Screening films with (100) faces for a target ionisation energy

Here we search 12 films with (100) faces for an ionisation energy of 6.506 eV, allowing 0.080 eV either way. Every calculation is a PBEsol run in the unnamed code, made for one candidate before moving on. The table below gives the band gap of each candidate, taken from earlier calculations.

| candidate | crystal structure | film | band gap (eV) |
|---|---|---|---|
| ZrHfO4(100) | I-4m2 | 8.0 Å | 3.930 |
| In3SbAsP(100) | Imm2 | 8.7 Å | 0.622 |
| AlGaAg2As2I2(100) | C2 | 6.1 Å | 1.152 |
| HfSiO4(100) | Pmn2_1 | 4.5 Å | 2.981 |
| KAgSb2S4(100) | C2 | 13.6 Å | 1.222 |
| ZrO2(100) | P4_2/nmc | 3.6 Å | 3.530 |
| SrBiIO2(100) | Cmcm | 5.9 Å | 2.629 |
| Zn4TeSe2S(100) | I-42m | 8.5 Å | 0.505 |
| In2BAs3(100) | Imm2 | 7.8 Å | 0.487 |
| CsRbO2(100) | Imm2 | 10.5 Å | 0.960 |
| GeSn2C(100) | Pmn2_1 | 7.8 Å | 0.310 |
| AlGaInSb3(100) | Imm2 | 4.4 Å | 0.909 |

For films with (100) faces, earlier results indicate that the ionisation energy is mostly higher where the band gap is larger. We let this steer the search. For the first candidate, AlGaInSb3(100), we obtain an ionisation energy of 4.861 eV. The result is below the target. The next candidate should have a larger band gap, and SrBiIO2(100), at 2.629 eV, gives 6.358 eV. From a linear estimate, a band gap of about 2.799 eV should hit the target. Of the remaining crystals, HfSiO4(100) is closest at 2.981 eV, and its result is 6.456 eV. This is the crystal we were looking for, so the search ends here.